Here is our question. Which of 11 crystals of the Cu3Au type has a Young's modulus of 67.5 GPa, within 8.0 GPa? We calculate the Young's modulus for one candidate at a time, using MACE-MPA-0 in MACE 0.3.16. Here is a table of the mean nearest-neighbour distance for all candidates. The values come from earlier calculations.

```
candidate  mean nearest-neighbour distance (Å)
ZrNi3                                    2.661
AgPb3                                    3.421
Co3Rh                                    2.569
AlCo3                                    2.522
Pd3Pt                                    2.794
Ti3Zn                                    2.838
NbPt3                                    2.827
NbNi3                                    2.613
NbRu3                                    2.772
Zn3Au                                    2.790
PtMo3                                    2.809
```

The mean nearest-neighbour distance is a good guide here. For crystals of the Cu3Au type, earlier results show that a larger mean nearest-neighbour distance mostly means a lower Young's modulus. We choose candidates with this in mind. The search starts at NbNi3. There the Young's modulus is 199.6 GPa. The target is lower than this. We move to a crystal with a larger mean nearest-neighbour distance. That is Ti3Zn, at 2.838 Å. The result is 99.6 GPa. The result is above what we want. We turn to AgPb3, which has a larger mean nearest-neighbour distance of 3.421 Å. Its calculation gives 23.0 GPa. After three runs, the search has not found the crystal it was looking for. The search rule and the results so far both point to a mean nearest-neighbour distance between 2.838 Å and 3.421 Å. We checked the remaining candidates against this range. None of them falls inside it. For comparison, the closest result was 99.6 GPa, for Ti3Zn.